## A search among crystals that contain sulfur for a given basal-plane lattice thermal conductivity at 300 K

The task is to identify which of 10 crystals that contain sulfur has a basal-plane lattice thermal conductivity at 300 K within 0.40 W/(m K) of 11.17 W/(m K), calculating the basal-plane lattice thermal conductivity at 300 K with r2SCAN in the unnamed plane-wave code for one candidate at a time. Known values of mean atomic mass for all candidates:

| candidate | structure | mean atomic mass (u) |
|---|---|---|
| CuInS2 | I-42d | 61 |
| Zn2InCuS4 | I-42m | 55 |
| ZnCu2PbS4 | I-4 | 66 |
| Zn3CdSeS3 | P3m1 | 60 |
| ZnS | wurtzite | 49 |
| Cu3SbS4 | I-42m | 55 |
| Mg2SeS | I-42d | 40 |
| Zn3HgSe2S2 | P3m1 | 77 |
| Zn5Cd2S7 | R3m | 55 |
| GaCuHg2S4 | I-4 | 83 |

Earlier results show a trend for crystals that contain sulfur. Those whose mean atomic mass is higher mostly have a lower basal-plane lattice thermal conductivity at 300 K, and this guides the selection.

The first candidate is ZnS, with a basal-plane lattice thermal conductivity at 300 K of 38.02 W/(m K). Too high. Next is GaCuHg2S4, whose mean atomic mass is higher at 83 u. Result: 1.19 W/(m K). The last two results, on a straight line, place the target near a mean atomic mass of 74 u. We take Zn3HgSe2S2, the closest of the rest at 77 u, and obtain 3.18 W/(m K). That is too low, so a crystal with a lower mean atomic mass comes next: ZnCu2PbS4, with a mean atomic mass of 66 u. It gives 6.52 W/(m K). To bring the value up, Zn3CdSeS3 is chosen for its lower mean atomic mass of 60 u. It yields 11.16 W/(m K). This value matches the target of 11.17 W/(m K) within the tolerance, so the search ends with this crystal.